Among 10 crystals of space group Pm-3m, a crystal with a density of 1.503 g/cm³, within 0.200 g/cm³, is sought. Candidates are calculated one after another with PBE, using VASP.

Values of mean atomic mass, already available for each candidate, are as follows.

| candidate | mean atomic mass (u) |
|---|---|
| Yb | 173.05 |
| Al4Co | 33.37 |
| Zr4W | 109.75 |
| Si6As | 34.78 |
| Na3FeSb | 49.31 |
| Li3TiO3 | 16.67 |
| AlB3P4 | 22.91 |
| MgPt3N | 124.71 |
| Li3HS | 10.78 |
| Ge2F3 | 40.45 |

The choice of the next candidate is guided by earlier results for crystals of space group Pm-3m, in which a higher mean atomic mass is mostly accompanied by a higher density. Beginning with AlB3P4, the calculation yields a density of 3.266 g/cm³. Because the result lies above the target, the choice falls on a crystal with a lower mean atomic mass, namely Li3HS (10.78 u). The calculated value is 1.639 g/cm³. This satisfies the tolerance, so the crystal is the one sought. The search required two runs in total.